Calculations with PBEsol, performed in VASP, are used to determine the biaxial strain in the (0001) plane at which Mn3Sn (P6_3/mmc) attains a strain normal to the plane of −0.27 %, within 0.06 %. Runs are restricted to the settings -1, -0.5, +0.5 and +1 %.

The initial run is made at −0.5 % and gives 0.28 %.

At this stage the result was too high. It is known that a crystal that is stretched in a plane usually gets thinner across it. Accordingly, the search moved to +0.5 %, where the calculated value was −0.28 %.

This result lies within the tolerance, and the search ended.